## Setting the change in volume per atom of CsLiPb2Cl6 (P4/mmm) by adjustment of pressure

The task is to determine the pressure at which the change in volume per atom of CsLiPb2Cl6 (P4/mmm) reaches -11.5 %, within 0.6 %. This is addressed by calculations with PET-OMat-S in UPET 0.3.1. Only the following settings can be evaluated: 1.5, 3, 4.5 and 6 GPa.

A first calculation at 4.5 GPa yields -15.2 %.

The result lies below the target. To establish the direction, a second run is carried out at 3 GPa, which yields -11.1 %.

This is within the tolerance of the target, and the search ends.

By interpolation between the runs, a value of exactly -11.5 % corresponds to about 3.15 GPa.